Among 12 crystals of space group P2_1, one with a band gap of 2.78 eV, within 0.10 eV, is sought. The band gap is calculated for one candidate at a time at the HSE06@PBE level with GPAW. The crystal structures were not relaxed in these calculations but taken from a prior relaxation with PBE.

Known values of the mean atomic mass are given for all candidates in the following table.

| candidate | mean atomic mass (u) |
|---|---|
| CsPH2O4 | 28.7 |
| MgI2O6 | 41.6 |
| Hf2S3O | 78.2 |
| Mg2SiSnN4 | 31.4 |
| NaBiP2Se6 | 76.8 |
| Al2GaAsN2 | 37.8 |
| CsBiP2Se6 | 87.8 |
| YAlGaN3 | 37.9 |
| Al2GaSbN2 | 45.6 |
| Cs2GaBSe6 | 82.0 |
| SiGeS4 | 38.2 |
| Mg2SiGeN4 | 25.7 |

In previous results for crystals of space group P2_1, the mean atomic mass and the band gap tend to move in opposite directions, so a higher mean atomic mass is taken to indicate a smaller band gap when candidates are selected.

A value of 4.66 eV is obtained for Mg2SiGeN4, the first candidate.

Since this result is too high, a crystal with a higher mean atomic mass is selected next: Al2GaSbN2, with 45.6 u, which gives 1.17 eV.

A straight line through the last two results places the target at a mean atomic mass of about 36.4 u. Of the remaining candidates, Al2GaAsN2 (37.8 u) lies closest and gives 2.89 eV.

The target is estimated at a mean atomic mass of about 38.3 u by a straight line through the last two points, and SiGeS4, with 38.2 u, is the closest remaining choice. It gives 2.88 eV.

This result is within the tolerance, so this crystal was identified as the one sought.